## Biaxial strain in the (0001) plane as a route to a target volume per atom in Zn3GaInO6 (R3m)

Which biaxial strain in the (0001) plane gives Zn3GaInO6 (R3m) a volume per atom of 11.688 Å³, within 0.030 Å³, is determined here by calculations with LDA in SIESTA 5.4.2. Runs could be performed at 0, +1.2, +2.4 and +3.6 % and at no other settings.

A first calculation at 0 % gives 11.463 Å³. The value so far was too low. Since stretching a crystal usually gives it more volume, the next run moved to +2.4 %, which gave 11.753 Å³.

Next comes +1.2 %, between 0 % and +2.4 %, whose results enclose the target. It gives 11.610 Å³. For the neighbouring settings +1.2 % and +2.4 %, the results fall on either side of 11.688 Å³ and both lie outside the tolerance. +2.4 % is the closer, with 11.753 Å³. A straight line between the two results meets the target at about +1.9 %.